Calculations (r2SCAN, the unnamed code) are used to find at which pressure the basal-plane phonon-limited resistivity at 300 K of Ru (hcp) equals 6.7 μΩ cm, to within 0.1 μΩ cm. Calculations can be carried out at 0, 2.5, 5, 7.5 and 10 GPa and at no other settings.

The first run is made at 0 GPa. Result: 7.2 μΩ cm.

With the first value too high and the first setting already at the edge of the range, all remaining candidates lie on one side. The run at 5 GPa followed, giving 6.7 μΩ cm.

This meets the target of 6.7 μΩ cm within the tolerance. No further runs were made.